At which thickness of a film with (010) faces does the mean nearest-neighbour distance of NbWMoC3 (Amm2) come to 2.1020 Å, within 0.0020 Å? We answer this with calculations using PET-OMat-S in UPET. Runs are possible only at 4.4, 5.9, 7.4 and 8.9 Å, and the search therefore stays within this set.

We begin with a run at 7.4 Å. It gives 2.1277 Å. We are above the target and do not yet know the direction, so we probe 8.9 Å. The result is 2.1383 Å.

The value moves away from the target, so we reverse direction and run at 4.4 Å. We obtain 2.0927 Å. We narrow the range between 4.4 Å and 7.4 Å with a run at 5.9 Å. It yields 2.1010 Å. The value falls within the tolerance. We stop the search.